**Finding the biaxial strain in the (0001) plane that gives PtRh (R-3m) a set in-plane stress**

The question is which biaxial strain in the (0001) plane brings the in-plane stress of PtRh (R-3m) to -4.744 GPa, within 0.800 GPa. Each run uses PBEsol in VASP. The search is limited to runs at -1.6, -0.8, +0.8 and +1.6 %.

Starting at +1.6 % gives 7.457 GPa.

The value so far is too high. Since more stretching needs more tensile stress, the next run uses -0.8 %, which gives -4.246 GPa.

The result lies within tolerance, and the search is complete after two runs.